At what biaxial strain in the (001) plane does the in-plane stress of Fe2Ni4PdPt (Pmmm) come to -4.881 GPa, within 0.400 GPa? Calculations with PET-OMat-S in UPET 0.3.1 will settle this. It is worth stating the constraint explicitly: the only settings available for runs are -2, -1, +1 and +2 %.

The first calculation is done at +2 %. It gives 4.165 GPa. The value so far is too high. Since more stretching needs more tensile stress, the next setting should lie on the side this indicates, and so we take +1 %, which gives 2.220 GPa. A linear estimate from the last two runs puts the target at roughly -2.7 %. The nearest setting is -2 %, which gives -4.756 GPa. That meets the tolerance, and we can stop after three runs.